What share of N replaced by C brings the mean nearest-neighbour distance of ZrHf5N6 (C2/m) to 2.2569 Å? We accept anything within 0.0009 Å and find it with PET-MAD-S 1.6 calculations in UPET 0.3.1. The settings we can run are 0, 33.3, 50, 83.3 and 100 %, and those are the only ones available to us.

First we try 50 %. The result is 2.2833 Å. The result is too high, and we need a second point to know which way to move. At 100 % we get 2.3214 Å. A straight line through the last two runs reaches the target at about 15 %. The nearest setting we can use is 0 %, and it gives 2.2545 Å. Now the target is bracketed by 0 % and 50 %. The next run is at 33.3 %, in between, and it gives 2.2590 Å. The settings 0 % and 33.3 % are next to each other, and the target of 2.2569 Å falls between their results. Neither is close enough. The better of the two is 33.3 %, giving 2.2590 Å. If we join the two results with a straight line, it reaches the target at about 18 %.